Crystals that contain germanium: a search on band gap

There are 11 crystals that contain germanium to choose from. We want one whose band gap is 3.99 eV, to within 0.20 eV. The band gap is calculated for each candidate in turn, with VASP 6.6.1 at the HSE06 level. Structure relaxation was done separately, with PBE. We list the mean atomic mass of each candidate, which is already known.

```
candidate	structure	mean atomic mass (u)
SiGe3Sn2N8	Pm	42.53
MgGeN2	Pna2_1	31.24
Si3Ge7	R3m	59.27
GeO2	P6_422	34.88
TiGe3O8	Cmmm	32.81
Mg4SiGe3N8	P1	28.45
SiGe3	R3m	61.49
Ge5Te4S	Cm	90.56
SiGeN2O	P2_1	28.95
Ge2N2O	C2/m	37.85
Si5GeC6	P31m	23.76
```

For crystals that contain germanium, earlier results link mean atomic mass and band gap. As the mean atomic mass rises, the band gap usually falls. The choice follows that link. We start with Mg4SiGe3N8. The result is 4.31 eV. Too high. We move to a higher mean atomic mass and try TiGe3O8 (32.81 u). The result is 1.68 eV. The last two results suggest, by a straight line, a mean atomic mass of about 28.98 u. Among those left, SiGeN2O is nearest with 28.95 u. It yields 5.24 eV. Above target. The next choice is MgGeN2, with a higher mean atomic mass of 31.24 u. Its result is 3.85 eV. The result is close enough to the target. So this crystal is the one we wanted.